At what thickness of a film with (100) faces does the electron affinity of Ag3PSe4 (Pmn2_1) reach 5.23 eV within 0.02 eV? Runs with HLE17 in VASP settle this. The calculations rest on structures relaxed earlier with r2SCAN. Calculations are available only at 3.9, 7.8, 11.8 and 15.7 Å, so the answer must be chosen from these settings.

The first run, at 15.7 Å, gives 5.36 eV.
A value above the target at the extreme first setting leaves only the settings on one side. Of these, 7.8 Å comes next and yields 4.95 eV.
Since the runs at 7.8 Å and 15.7 Å bracket the target, 11.8 Å is tried next and gives 5.24 eV.
This agrees with the target of 5.23 eV within the tolerance, so the search ends after three runs.